The study searches 12 crystals of four elements for one with a shear modulus of 78.19 GPa, within 3.00 GPa. We compute the shear modulus for one candidate after another, using PET-OMat-S in UPET.

The table below lists the volume per atom of every candidate from earlier calculations.

```
candidate    structure  volume per atom (Å³)
YSc3In2N6         Pmm2                 12.58
Zn4TeSe2S         P3m1                 24.20
RbYV2O6         P4/mmm                 11.85
MnFeNi5Pt         Pmmm                 11.88
CaZnNiP2         I-4m2                 15.91
AlGa4In3Sb8         Pm                 32.40
VGaGeC            P3m1                 15.54
Co4Ni4Si3Ge         Pm                 11.02
HfTa3CN3          Amm2                 11.17
AlGaB4As6           Cm                 16.89
CeFeRuP2         I-4m2                 15.44
BaSrPt2P2        P-3m1                 23.50
```

Among crystals of four elements, a larger volume per atom mostly goes with a lower shear modulus, according to earlier results. The search uses this to pick the next candidate.

Our first calculation, on VGaGeC, returns 24.38 GPa. The value falls short, so we move to Co4Ni4Si3Ge, with a smaller volume per atom of 11.02 Å³. It returns 80.15 GPa. This crystal meets 78.19 GPa, and the search concludes.